**Searching crystals of four elements for a target maximum zone-centre phonon frequency without LO shift**

We calculate the maximum zone-centre phonon frequency without LO shift of 13 crystals of four elements one by one with GFN1-xTB in tblite until one reaches 340.5 cm⁻¹ within 20.0 cm⁻¹.

We start from the known mean atomic mass of the candidates, listed below.

| candidate | structure | mean atomic mass (u) |
|---|---|---|
| Mo6PbSe4S4 | P-1 | 81.8 |
| Al2Ga4SbP5 | Pm | 50.8 |
| Al2GaInP4 | P3m1 | 45.3 |
| Ga2InAs2P | I-4m2 | 72.5 |
| ZrTaW2S8 | Pmm2 | 74.7 |
| Al2Ga3InP6 | Cm | 47.0 |
| B5SbAs2P2 | I-4m2 | 38.8 |
| Al3BAs2P2 | P3m1 | 37.9 |
| Al2GaAsP2 | I-4m2 | 43.4 |
| ZrSi3Ge3C | P3m1 | 50.7 |
| Al2In5As3P4 | R3m | 69.8 |
| Al2Ga3InP6 | Pm | 47.0 |
| Ti3VC2N2 | Cm | 30.8 |

For crystals of four elements, earlier results link a higher mean atomic mass to a mostly lower maximum zone-centre phonon frequency without LO shift, and the search relies on this link. Our first calculation, for ZrSi3Ge3C, gives a maximum zone-centre phonon frequency without LO shift of 847.2 cm⁻¹. Since the result is too high, the next candidate has a higher mean atomic mass. We choose Mo6PbSe4S4 (81.8 u) and obtain 345.9 cm⁻¹. This crystal is the one the search looks for, so it ends here.